Using UPET and PET-OMAD-S, a series of runs was performed on BaSrBi6 (P4/mmm) to locate the strain along [100] under uniaxial stress at which its volume per atom equals 31.51 Å³ within 0.01 Å³. The available settings are limited to -3, -2, -1 and 0 %.

The search begins at 0 %, where the result is 31.65 Å³.

So far the value is too high. It is known that stretching a crystal usually gives it more volume. The search therefore continues with -1 %, and the result is 31.58 Å³.

The last two runs, joined by a straight line, point to approximately -2.0 %. At -2 %, the closest available setting, the value is 31.51 Å³.

As this lies within the tolerance around the target value, 31.51 Å³, the search stops here after three runs.